For Ag2CO3 (P2_1/m), the biaxial strain in the (100) plane is sought at which a minimum direct gap of 1.21 eV is obtained, with a tolerance of 0.01 eV. All runs were carried out with PBE in VASP 6.6.1. The structures used here were obtained from a previous relaxation with PBEsol. Only the settings 0, +1.5, +3 and +4.5 % could be sampled in the runs.

The first calculation, at 0 %, gives 1.25 eV.

With the first run placed at the extreme setting and its value too high, all remaining candidates lay on one side. Of these, +3 % was calculated next and yielded 1.16 eV.

A straight line through the last two results reaches the target at about +1.3 %. The nearest available setting, +1.5 %, gives 1.21 eV.

Since the deviation from 1.21 eV is within the tolerance, this setting was accepted and the search was terminated after three runs.